Among 9 sheets that contain nickel, which one has a work function of 7.2 eV to within 0.1 eV? I find out by calculating candidates one by one with PBEsol, in VASP 6.6.1. Earlier calculations give the following values of mean nearest-neighbour distance for the candidates.

```
candidate	mean nearest-neighbour distance (Å)
NiTe2	2.54
NiBi2Te4	2.86
Ta2NiS4	2.41
CoNiO4	1.85
NiSBr	2.27
CrNiO4	1.88
NiClO	2.02
Cr2FeNiO8	1.88
NiPS3	2.12
```

The choice is guided by a trend seen earlier for sheets that contain nickel. Where the mean nearest-neighbour distance is larger, the work function is mostly smaller.

I start with NiSBr and obtain 5.4 eV.

The value falls short of the target. Next comes CoNiO4, with a smaller mean nearest-neighbour distance of 1.85 Å, and it gives 7.7 eV.

To bring the value down I take CrNiO4, whose mean nearest-neighbour distance of 1.88 Å is larger. It yields 7.2 eV.

This is the crystal I was looking for.